**Which of the crystals of space group Cmmm has the wanted formation energy?**

The task is to pick from 11 crystals of space group Cmmm the one whose formation energy comes within 0.100 eV/atom of -0.478 eV/atom. Calculations with PBEsol in Quantum ESPRESSO 7.5 are run for one candidate at a time. Each candidate is listed below together with its mean atomic mass, which is known beforehand.

| candidate | mean atomic mass (u) |
|---|---|
| Nb2CN | 53 |
| NbW | 138 |
| AgW | 146 |
| Ba2SrZr3O9 | 52 |
| RuPbSe4 | 104 |
| ZrTiNi8As4 | 65 |
| TiRu2 | 83 |
| TiNbSi2 | 49 |
| Zr3HfSe8 | 90 |
| Zr2SiGeO8 | 34 |
| YScInN3 | 48 |

To guide the choice, we use what earlier results for crystals of space group Cmmm show, namely that a higher mean atomic mass usually comes with a higher formation energy.

Beginning with AgW, we find 0.642 eV/atom.

The value lies above the target, so the next candidate should have a lower mean atomic mass. We take RuPbSe4, with 104 u, and obtain 0.075 eV/atom.

A linear estimate from the last two points places the target at a mean atomic mass of roughly 63 u. We therefore take ZrTiNi8As4 (65 u), the nearest of those left, and obtain -0.516 eV/atom.

With this result the search ends, since the crystal matches the target of -0.478 eV/atom.